We want to know at which biaxial strain in the (0001) plane the density of NbW3S8 (P-6m2) reaches 7.051 g/cm³, within 0.030 g/cm³. We answer this with PBE+D3(BJ) calculations in VASP. Runs are available at -2.4, -1.2, 0, +1.2 and +2.4 % and at no other settings.

The search opens with a run at -1.2 %, which gives 7.206 g/cm³. The value obtained so far is too high. Since stretching a crystal usually lowers its density, the next run uses 0 %, which gives 7.058 g/cm³. This is within the tolerance, so the search is complete.